Target: a Young's modulus of 209.69 GPa (tolerance 8.00 GPa) among 14 crystals that contain titanium. I run PET-OMat-S in UPET 0.3.1 on one candidate after another. I collect the formation energy of each candidate from earlier calculations in the table below.

| candidate | structure | formation energy (eV/atom) |
|---|---|---|
| Hf2Ti3B2C3 | Cm | -0.6495 |
| TiV3Al2C2 | P3m1 | -0.5947 |
| ZrHfTiAlN | Amm2 | -0.9923 |
| Zr2HfTi4TaSi8 | Cm | -0.7675 |
| Ti3Co2NiSi3 | Amm2 | -0.7814 |
| ZrTi3Co4Sb4 | P-43m | -0.6707 |
| Ti2VSi3 | Amm2 | -0.4940 |
| TiCoRuMo | Pmmm | -0.1197 |
| TiNb4N5 | C2/m | -1.1080 |
| Ti2GaRh | Pmmm | -0.5919 |
| Ti4Pt3RuSi8 | Pm | -0.5054 |
| HfTiC | R3m | -0.6603 |
| TiAl2CoPt2 | Amm2 | -0.7605 |
| TiNiRuSi2 | I-4m2 | -0.5700 |

In earlier results for crystals that contain titanium, formation energies and Young's moduli mostly move in opposite directions, a higher formation energy with a lower Young's modulus. That guides which candidate I try.

1. The first crystal I calculate is Ti2VSi3, with a Young's modulus of 185.68 GPa.
2. Below target, so I go to Ti2GaRh, with a lower formation energy of -0.5919 eV/atom, and get 100.99 GPa.
3. Against the rule of thumb, Ti2GaRh takes me further from the target. The formation energy alone does not decide it, and I go on. Since the value is too low, I pick ZrHfTiAlN, whose formation energy is lower at -0.9923 eV/atom. Result: 211.58 GPa.

This crystal meets the target of 209.69 GPa, and the search is over.